We seek the pressure at which the lattice parameter a of Si2GeC (P-6m2) reaches 3.632 Å within 0.001 Å, using calculations with rVV10 in VASP 6.6.1. Computations were restricted to 0, 1, 2 and 3 GPa.

We start at 0 GPa, which gives 3.648 Å. The value so far is too high. Since pressure usually shortens the lattice parameters, the next setting is 1 GPa, which gives 3.640 Å. A linear estimate from the last two runs puts the target at about 2.0 GPa. The nearest setting available is 2 GPa, which gives 3.632 Å. This meets the target within tolerance, which ends the search.